**Picking out one of the crystals of space group R3m by its density of states near the Fermi level**

The task is to pick, from 10 crystals of space group R3m, one with a density of states near the Fermi level of 0.20 states/eV per atom, allowing 0.02 states/eV per atom either way. The density of states near the Fermi level of each candidate is calculated with PBE in SIESTA, one at a time. Before these calculations, the structures had been relaxed with another method, rev-vdW-DF2.

The table below gives the known mean atomic mass of each candidate.

| candidate | mean atomic mass (u) |
|---|---|
| SnGeSiC | 58 |
| NiPt3Te4 | 144 |
| PbSnS3 | 84 |
| GaB4As5 | 49 |
| NiPt3Se4 | 120 |
| InB4As5 | 53 |
| SiSnPbC | 92 |
| SnPbTeC | 116 |
| NiPtS2 | 79 |
| NiPt3S4 | 97 |

Our choice was guided by earlier results for crystals of space group R3m, which show that those with a higher mean atomic mass mostly also have a higher density of states near the Fermi level.

The calculation for NiPtS2, the first candidate, gives 0.59 states/eV per atom.

Since we are above the target, we look for a lower mean atomic mass. For GaB4As5 it is 49 u, and the result is 0.05 states/eV per atom.

If the result changes linearly with the mean atomic mass through the last two points, the target lies at about 57 u. We therefore take SnGeSiC, whose mean atomic mass of 58 u is the closest left, and get 0.21 states/eV per atom.

So this is the crystal that was sought, and the search ends at this point.